**Pressure required for a given volume per atom in ScAuGe (P6_3mc)**

The pressure at which ScAuGe (P6_3mc) attains a volume per atom of 16.89 Å³, within 0.10 Å³, is sought through calculations with PET-MAD-S 1.6 in UPET. Values exist only at 0, 5, 10 and 15 GPa, with no intermediate settings.

The first run, at 0 GPa, gives 18.67 Å³. The result is too high, and because pressure lowers the volume per atom, the correction points toward 10 GPa. The run there gives 17.17 Å³. Continuing in the same direction to 15 GPa gives 16.62 Å³. The target of 16.89 Å³ lies between the results for the adjacent settings 10 GPa and 15 GPa, neither of which is within the tolerance. The search therefore ends without a match. The nearest result, 16.62 Å³, belongs to 15 GPa, and linear interpolation places the target at about 12.5 GPa.